At which biaxial strain in the (001) plane does the volume per atom of GaRu (CsCl type) reach 13.531 Å³, within 0.020 Å³? PET-OMAD-S calculations in UPET answer this. Calculations are available only at the following settings: -1.5, -0.75, 0, +0.75 and +1.5 %.

The search begins at +0.75 %, with a result of 13.434 Å³.

The result is too low, and because stretching a crystal usually gives it more volume, the next setting is +1.5 %. It yields 13.529 Å³.

With this value inside the tolerance, the search is complete after two runs.